The aim is to find the share of O replaced by S that gives Li2O (antifluorite) a lattice parameter a of 4.5165 Å, to within 0.0500 Å. Runs with LDA in SIESTA settle the question. Runs are available only at the following settings: 0, 25, 75 and 100 %.

Starting at 75 %, the calculation gives 5.3695 Å. Since the result lies above the target and one run says nothing about the trend, a second run is made at 0 %. It yields 4.5419 Å. That is within the tolerance, so the search ends here.